**Tuning the mean nearest-neighbour distance of Pt2Si (I4/mmm) through the pressure**

The mean nearest-neighbour distance of Pt2Si (I4/mmm) should come to 2.484 Å, within 0.002 Å. Runs with PBE in VASP 6.6.1 search for the pressure that gives it. Runs are possible only at 0, 2.5, 5 and 10 GPa.

A first run at 0 GPa yields 2.490 Å.

Because pressure usually brings the atoms closer together, a value that is too high points to 5 GPa as the next setting. It gives 2.471 Å.

The linear estimate from the last two runs is about 1.6 GPa, so the next run is at 2.5 GPa, the nearest setting: 2.480 Å.

The search ends without a match. Of 0 GPa and 2.5 GPa, whose results enclose the target 2.484 Å, 2.5 GPa is closer with 2.480 Å, but still outside tolerance. A linear estimate places the target at about 1.5 GPa.